For VBrO (single layer), the question is what strain along a shortest lattice vector under uniaxial stress gives a density of states near the Fermi level of 0.83 states/eV per atom, within 0.01 states/eV per atom. Runs at different settings were calculated in GPAW with PBEsol. The crystal structures used here had been relaxed beforehand with a different method, PBE. Calculations can only be carried out at the following settings: 0, +1, +2 and +4 %.

The value at +1 %, the first setting tried, is 0.80 states/eV per atom. The value is below the target. Since a single run does not show the direction, a second run at +2 % is needed, and it gives 0.77 states/eV per atom.

Following a straight line through the last two points, the target should be reached at about 0.0 %. At 0 %, the closest setting available, the result is 0.83 states/eV per atom. This meets the target of 0.83 states/eV per atom within the tolerance, and the search ends.